# Strain along [0001] under uniaxial stress needed for a given minimum direct gap in Mg2Zn3CdO6 (R3)

The aim is to find the strain along [0001] under uniaxial stress at which Mg2Zn3CdO6 (R3) has a minimum direct gap of 1.188 eV, within 0.006 eV. Method: PBEsol in the unnamed code. The available settings are -1.2, 0, +1.2 and +2.4 %, and no others can be run.

The search starts at 0 %, with a result of 1.200 eV. The value is above the target. With one run the direction is unknown, so a second run follows at +2.4 %. It gives 1.140 eV. The results at 0 % and +2.4 % bracket the target. At +1.2 %, between the two, the result is 1.171 eV. No available setting reaches 1.188 eV within the tolerance. The results for 0 % and +1.2 %, which are neighbours, enclose it. Of these, 0 % is closer, giving 1.200 eV. Drawing a straight line between them, the target is met near +0.5 %.